Searching films with (100) faces for a chosen ionisation energy

The task is to find, among 11 films with (100) faces, one with an ionisation energy of 5.3 eV, give or take 0.1 eV. Each candidate is calculated in turn with HSE06 in VASP. A separate method, PBE, was used to relax the structures first. Earlier calculations already give the band gap of each candidate. The table below lists them.

```
candidate        crystal structure                    film  band gap (eV)
SrZrO3(100)                   Pnma                   5.9 Å            4.5
SiGe(100)                     Pnma        13.1 Å, H-capped            1.2
Ga2SbP(100)                 Pmn2_1                   8.3 Å            1.9
Al2GaAs2P(100)                Imm2                   8.0 Å            2.0
In3SbAsP(100)                 Imm2                  11.1 Å            1.0
Si2Sn(100)                    C2/m         6.2 Å, H-capped            1.8
LiP5(100)                   Pna2_1                   5.3 Å            1.3
TiO2(100)                 I4_1/amd                   7.6 Å            3.9
Zr2Ti2SeO7(100)                  –  8 Å, Se at the surface            3.8
Mg5Te2S3(100)                I-4m2                   8.6 Å            3.0
AlGaInAs3(100)                Imm2                   4.2 Å            2.2
```

Among films with (100) faces, a larger band gap usually goes with a higher ionisation energy. The search uses this as a guide.

We start with Zr2Ti2SeO7(100). The calculation gives 7.8 eV.

That is too high, so the next candidate should have a smaller band gap. The choice is SiGe(100), whose band gap is 1.2 eV. It gives 4.7 eV.

By a linear estimate, the target sits at a band gap of about 1.7 eV. The best match left is Si2Sn(100), whose band gap is 1.8 eV. The calculation gives 5.2 eV.

The result falls within the tolerance. This is the crystal the search set out to find.